## Control of the lattice parameter a of SmO (rock salt) by way of the pressure

The aim is to find the pressure at which SmO (rock salt) has a lattice parameter a of 4.96 Å, to within 0.01 Å. Each run uses LAK in VASP. Results can be obtained at 0, 3, 6 and 12 GPa, but not at intermediate settings.

The search begins at 0 GPa, which gives 5.12 Å.

The value so far is too high. Since pressure usually shortens the lattice parameters, the next setting is 6 GPa. It gives 5.03 Å.

The last two runs, joined by a straight line, meet the target near 10.7 GPa. Of the available settings, 12 GPa is closest. It gives 4.96 Å.

With the target at 4.96 Å, the result falls within the tolerance. The search therefore stops.